Using LDA in SIESTA 5.4.2, I searched for the strain along [001] under uniaxial stress at which AlCuPt2 (P4/mmm) has a volume per atom of 13.467 Å³, with a tolerance of 0.007 Å³. For this part of the report, the only settings that could be modelled were 0, +1.2, +2.4 and +3.6 %.

A first run was made at 0 %, and the result is 13.319 Å³.

It is known that stretching a crystal usually gives it more volume. As the result up to this point was too low, this pointed towards +1.2 %, which gave 13.358 Å³.

A linear estimate from the last two runs puts the target at roughly +4.6 %, so the next run was at +3.6 %, the closest setting available. It gives 13.462 Å³.

This is within the tolerance, so the search ended here.